For Y2Ni3PCl (R3m), the strain along [0001] under uniaxial stress giving a uniaxial stress of −0.47 GPa (within 0.06 GPa) is determined by a series of PBE runs in GPAW 26.7.0. Calculations are available for -2, -1, +1 and +2 % only.

A first run at −2 % gives −0.65 GPa.
It is known that more stretching needs more tensile stress. As the current value is too low, −1 % is run next and gives −0.33 GPa.
Neither −2 % nor −1 %, adjacent among the available settings, gives a result within the tolerance, although the target of −0.47 GPa lies between them. The closest result, −0.33 GPa, is obtained for −1 %. The target would be reached at about −1.4 % on a linear estimate.